Which of 13 crystals of space group P6_3/mmc reaches an effective hole mass of 0.191 mₑ? A deviation of up to 0.030 mₑ is accepted. The candidates are calculated one after the other, using LDA in GPAW 26.7.0. Earlier calculations give the minimum direct gap for every candidate. The table lists them.

| candidate | minimum direct gap (eV) |
|---|---|
| GaBiO3 | 1.72 |
| WSe2 | 1.62 |
| KNbO2 | 1.53 |
| MoS2 | 1.75 |
| Rb2Te | 1.44 |
| LiNbS2 | 1.61 |
| WS2 | 1.88 |
| BaLiAs | 0.73 |
| MoSe2 | 1.51 |
| BaLiBi | 0.53 |
| GaSe | 0.82 |
| CsInO2 | 2.31 |
| Li3P | 2.00 |

Among crystals of space group P6_3/mmc, a larger minimum direct gap mostly goes with a larger effective hole mass. Earlier results show this. The search uses it as a guide.

The first candidate is GaBiO3. Its effective hole mass comes out as 1.221 mₑ. Since the value is too high, BaLiAs follows. Its minimum direct gap of 0.73 eV is smaller. The calculation gives 0.170 mₑ. The tolerance is met. This crystal is the result of the search.